Which of the 11 crystals of four elements has an effective hole mass of 0.6 mₑ? A result within 0.1 mₑ is accepted, and the effective hole mass is obtained for each candidate separately from PBE calculations in Quantum ESPRESSO.

The band gap of each candidate is known from earlier calculations and is listed in the table below.

| candidate | band gap (eV) |
|---|---|
| CsRbLi4I6 (C2/m) | 3.620 |
| CaLi3MnP3 (R-3) | 0.471 |
| SrCaHf2O6 (I-42m) | 4.310 |
| Cs2YAgF6 (Fm-3m) | 3.351 |
| Al4InAs2P3 (R3m) | 1.351 |
| MgZnPbS3 (Imm2) | 0.702 |
| Mg3Zn2CdS6 (P3m1) | 1.899 |
| LaYTa2O8 (C2) | 4.066 |
| Si2GeSnO8 (Pmmm) | 1.902 |
| Al7Sb3AsP3 (P1) | 1.226 |
| Zn2GeSnN4 (Pc) | 0.709 |

Among crystals of four elements, a larger band gap has mostly been found to go with a larger effective hole mass. The choice of candidates is guided accordingly.

The first candidate chosen is MgZnPbS3. Its effective hole mass is calculated as 0.3 mₑ.

The value lies below the target. A candidate with a larger band gap is therefore needed, and Al7Sb3AsP3, with 1.226 eV, is calculated, giving 0.3 mₑ.

Since the result falls short of the target, the next candidate should have a larger band gap. Mg3Zn2CdS6 is chosen (1.899 eV), and 0.6 mₑ is obtained.

This crystal is therefore the one sought, and the search is ended.